Among 13 indium-doped crystals, one is to be found whose substitution energy equals 3.59 eV within a tolerance of 0.30 eV. The candidates are calculated one after another, with PBEsol in VASP.

The table below lists the change in volume per atom of the candidates, taken from earlier calculations.

| candidate | crystal structure | defect | change in volume (%) |
|---|---|---|---|
| CdSnSe2 | P4/mmm | In-doped, cell of 32 atoms | 0.652 |
| La2CuAgSi2 | P-6m2 | In-doped, cell of 24 atoms | 1.224 |
| Ag2SnPbSe4 | I-4 | In-doped, cell of 32 atoms | −0.712 |
| Al2Ga3As2P3 | R3m | In-doped, cell of 30 atoms | 1.551 |
| ZnSe | zinc blende | In-doped, cell of 32 atoms | 2.833 |
| Ba2ZrHfO6 | P4/mmm | In-doped, cell of 40 atoms | 0.934 |
| Li3Mg3Ag2 | Amm2 | In-doped, cell of 32 atoms | 0.647 |
| ZnS | P6_3mc | In-doped, cell of 32 atoms | 2.900 |
| Si3SnO8 | C2 | In-doped, cell of 24 atoms | 7.304 |
| SiGeO4 | C222_1 | In-doped, cell of 24 atoms | 5.396 |
| Si3Sn2C | P3m1 | In-doped, cell of 24 atoms | 1.254 |
| SiC | wurtzite | In-doped, cell of 36 atoms | 2.687 |
| Cu2AgSn | P-6m2 | In-doped, cell of 32 atoms | 0.142 |

Earlier results for indium-doped crystals show a tendency for a larger change in volume per atom to go with a higher substitution energy, and this tendency guides the search. A first calculation is made for In-doped Cu2AgSn, giving 0.14 eV. Since the result falls short of the target, the next candidate should have a larger change in volume per atom. In-doped ZnSe is chosen (2.833 %), and 1.51 eV is obtained. From a linear estimate based on the last two results, the target should be met at a change in volume per atom near 6.919 %. The closest candidate left is In-doped Si3SnO8, with 7.304 %, for which 7.17 eV is obtained. A straight-line estimate gives a change in volume per atom of approximately 4.476 % for the target. Of the candidates left, In-doped SiGeO4 lies nearest, at 5.396 %, and a value of 3.52 eV is found. Since the target of 3.59 eV is met within the tolerance, this crystal is taken as the answer.